This section searches for the biaxial strain in its plane that gives Sb4Se3S3 (single layer) a band gap of 0.91 eV, with a tolerance of 0.01 eV. All runs use PBEsol, as implemented in VASP. The available settings are limited to -1, 0, +1 and +2 %.

At -1 %, the first run yields 0.97 eV.

With the extreme setting already giving too high a value, only settings in one direction are left to test. Next is +1 %, with a result of 0.91 eV. This meets the target of 0.91 eV within the tolerance, and no further runs are needed.